Finding the pressure that gives GaInO3 (I4/mcm) a chosen mean nearest-neighbour distance

The question is which pressure gives GaInO3 (I4/mcm) a mean nearest-neighbour distance of 2.0047 Å, with a tolerance of 0.0010 Å. Runs with PET-OMat-S in UPET settle it. Our calculations admit no settings other than 0, 2.5, 5 and 7.5 GPa.

A first calculation at 0 GPa returns 2.0133 Å. So far the value is too high. Given that pressure usually brings the atoms closer together, the search turns to 5 GPa, where the calculation yields 1.9973 Å. From a linear estimate through the last two points, the target lies at about 2.7 GPa. At 2.5 GPa, the closest available setting, the calculation gives 2.0050 Å. This lies within the tolerance, and the search ends after three runs.